Calculations in UPET 0.3.1 with PET-OMat-S give the maximum zone-centre phonon frequency without LO shift of one candidate at a time. The search covers 9 crystals of space group I4mm. The target is 623 cm⁻¹, within 10 cm⁻¹. Below is the bulk modulus of each candidate, taken from earlier calculations.

| candidate | bulk modulus (GPa) |
|---|---|
| TaNbWC3 | 309 |
| CaGaNi2Si | 87 |
| ZrHf2CN2 | 241 |
| Fe2Co2Ni3 | 157 |
| ZrHfZn6 | 93 |
| Co3Ni2W2 | 223 |
| Fe2Co2Pt3 | 192 |
| Fe2Co2Pd3 | 160 |
| TiNb2CN2 | 273 |

A rule from earlier results applies to crystals of space group I4mm. Those with a higher bulk modulus mostly have a higher maximum zone-centre phonon frequency without LO shift. So the bulk modulus guides the choice.

1. Candidate one is Co3Ni2W2. Its calculated maximum zone-centre phonon frequency without LO shift is 259 cm⁻¹.
2. That is too low. So a crystal with a higher bulk modulus comes next: TaNbWC3, whose bulk modulus is 309 GPa. It gives 642 cm⁻¹.
3. Above target, so the search turns to a lower bulk modulus. TiNb2CN2 has 273 GPa and gives 606 cm⁻¹.

After three runs, no match has turned up. The guiding rule, together with these results, places the wanted bulk modulus between 273 GPa and 309 GPa. No candidate left to try lies inside that window. Of all the crystals computed, TiNb2CN2 came nearest, with 606 cm⁻¹.